### Screening cadmium vacancies by defect formation energy

Target: defect formation energy of 3.4 eV ± 0.1 eV among 11 cadmium vacancies. Candidates are calculated one by one with MACE-MPA-0 in MACE. Each candidate's outward shift of the neighbours is already known from earlier calculations, as listed below.

| candidate | crystal structure | defect | mean outward shift of neighbours (Å) |
|---|---|---|---|
| Cd4HgTe4Se | Imm2 | Cd vacancy (next to 1 Se and 3 Te), cell of 29 atoms | -0.2 |
| Lu2CdS4 | spinel | Cd vacancy, cell of 27 atoms | 0.0 |
| MgZnCdO3 | Cm | Cd vacancy (site 1 of 2), cell of 35 atoms | 0.1 |
| ZnCd4Te3S2 | R3m | Cd vacancy (next to 1 S and 3 Te), cell of 29 atoms | -0.3 |
| Cd2HgCl6 | – | Cd vacancy, sheet, cell of 26 atoms | 0.3 |
| Zn3Cd3SeS5 | P3m1 | Cd vacancy (site 1 of 3), cell of 35 atoms | -0.2 |
| Cd4SeS3 | P3m1 | Cd vacancy (site 2 of 4), cell of 31 atoms | -0.2 |
| ScCd3 | P6_3/mmc | Cd vacancy, cell of 23 atoms | 0.0 |
| Cd2SeSO8 | Pm | Cd vacancy (site 2 of 2), cell of 23 atoms | 0.1 |
| Zn3CdO4 | P3m1 | Cd vacancy, cell of 31 atoms | 0.0 |
| Cd2Sn2Sb3P | C2 | Cd vacancy, cell of 31 atoms | -0.3 |

For cadmium vacancies, earlier results link outward shift of the neighbours and defect formation energy: where the outward shift of the neighbours is larger, the defect formation energy is mostly higher as well. This sets the order of the search. The Cd vacancy in Lu2CdS4 is calculated first and gives 2.6 eV. Below target. Next is the Cd vacancy in MgZnCdO3, with a larger outward shift of the neighbours of 0.1 Å: 3.4 eV. The result is close enough to 3.4 eV, and the search ends with this crystal.